I search for the biaxial strain in the (001) plane that gives ScAlGaInO6 (Cm) a density of 4.83 g/cm³, within 0.01 g/cm³. The runs use MACE-MPA-0 in MACE. I can run the calculations at -1.5, -0.75, 0, +0.75 and +1.5 % and at no other settings.

My first run is at 0 %. It gives 4.80 g/cm³. At this point the result is too low, and stretching a crystal usually lowers its density. That points to -0.75 %, and the run there gives 4.85 g/cm³. Although 4.83 g/cm³ falls between the results for the neighbouring settings -0.75 % and 0 %, neither of them comes within the tolerance, so the search ends without a match. Of the two, -0.75 % comes closest with 4.85 g/cm³, and interpolating linearly between them puts the target near -0.45 %.